The question here is which pressure brings the Fermi velocity of PdTe2 (CdI2 type) to 7.57 ×10⁵ m/s within 0.05 ×10⁵ m/s, and we address it with r2SCAN in VASP. Because the runs could be performed only at 0, 2, 4 and 8 GPa, the search for the wanted value is restricted to these settings.

The search opens with a run at 0 GPa, which gives 6.54 ×10⁵ m/s.
With the first run at a limit of the range and its value too low, the search could move in one direction only. It turned next to 4 GPa, and the result was 7.11 ×10⁵ m/s.
A straight line through the last two runs reaches the target at about 7.2 GPa. The nearest available setting is 8 GPa, which gives 7.56 ×10⁵ m/s.
The value is therefore acceptable, and the search concludes after three runs in total.